Task: find which of 11 crystals that contain iodine has a density of states near the Fermi level of 0.74 states/eV per atom, within 0.03 states/eV per atom. The density of states near the Fermi level is calculated for one candidate at a time with r2SCAN+D3(BJ) in VASP 6.6.1. The mean nearest-neighbour distance of every candidate is known from earlier calculations and is listed below.

| candidate | structure | mean nearest-neighbour distance (Å) |
|---|---|---|
| BiI | zinc blende | 3.226 |
| PbI4 | P-43m | 2.799 |
| HgI | zinc blende | 3.104 |
| LaI2 | I4/mmm | 3.365 |
| InAuIN | R3m | 2.513 |
| BiI | rock salt | 3.331 |
| Hf2P3I3 | Pm | 2.614 |
| BiI2 | I4/mmm | 3.366 |
| NbAlAs2I2 | P2/m | 2.618 |
| Zr2P3I3 | Pm | 2.634 |
| AlAuIN | R3m | 2.447 |

Earlier results for crystals that contain iodine indicate that those with a larger mean nearest-neighbour distance mostly have a higher density of states near the Fermi level, and the search uses this.

The first candidate is BiI (zinc blende), with a density of states near the Fermi level of 1.25 states/eV per atom.

The result lies above the target, so the search moves to a smaller mean nearest-neighbour distance. Zr2P3I3, at 2.634 Å, gives 0.19 states/eV per atom.

Since the value is too low, the next candidate is HgI, whose mean nearest-neighbour distance is larger (3.104 Å). Result: 0.82 states/eV per atom.

This is too high, so the next candidate has a smaller mean nearest-neighbour distance: PbI4, with 2.799 Å. It gives 0.74 states/eV per atom.

The search stops here, since this crystal matches 0.74 states/eV per atom.